The task is to find the pressure at which Si7PbC8 (P3m1) has a lattice parameter a of 3.10 Å, to within 0.01 Å. The answer is sought through PBEsol calculations in the unnamed plane-wave code. The settings open to calculation are restricted to 0, 5, 10 and 20 GPa.

At 0 GPa, the starting point, the result is 3.15 Å.

The value so far is too high. Since pressure usually shortens the lattice parameters, the next setting is 5 GPa, which gives 3.12 Å.

From the last two runs, a linear estimate puts the target at about 8.3 GPa. At 10 GPa, the nearest setting to this, the result is 3.10 Å.

The result meets the target within the tolerance, and the search stops here, after three runs.